## Searching crystals of space group Cc for a wanted Debye temperature

The search covers 10 crystals of space group Cc. Target: a Debye temperature of 177.6 K, within 10.0 K. Each run is one PBEsol calculation in the unnamed plane-wave code for one candidate.

Known in advance: the mean atomic mass of each candidate. Here it is:

```
candidate,mean atomic mass (u)
In2SeS2,74.55
Al2TeSeS,58.52
In2TeS2,84.27
Ca2MgSe3,56.90
InCuSeS,72.35
TiSiN2O,23.99
TiGeN2O,32.90
HfGe2N4,54.25
ZnBeCdTe3,94.93
Ga2InAsP2,65.19
```

Earlier results for crystals of space group Cc give a useful rule. A higher mean atomic mass mostly comes with a lower Debye temperature. So the mean atomic mass guides the choice.

For TiSiN2O, the first candidate, the Debye temperature is 546.7 K. Too high. We move to a higher mean atomic mass and pick In2SeS2, whose mean atomic mass is 74.55 u. This gives 182.6 K. The result is within the tolerance of the target. We have found the crystal.